The question was at which strain along [100] under uniaxial stress the volume per atom of HfIrRu2O8 (C2/m) reaches 11.326 Å³, within 0.004 Å³. It was answered by calculations with PBE in CP2K. The settings at which runs are possible are limited to -1.2, 0, +1.2 and +2.4 %.

At 0 %, the first run gave 11.278 Å³. The run so far gave a value that is too low, and stretching a crystal usually gives it more volume. This points towards +1.2 %, which was run next and gave 11.305 Å³.

A linear estimate from the last two runs puts the target at about +2.1 %, so the nearest setting available, +2.4 %, was used next. It gave 11.327 Å³. With this result the target of 11.326 Å³ is reached within the tolerance, and the search was ended after three runs.

All runs described above are listed below in the order in which they were made.

```
strain (%)  volume per atom (Å³)
0                         11.278
1.2                       11.305
2.4                       11.327
```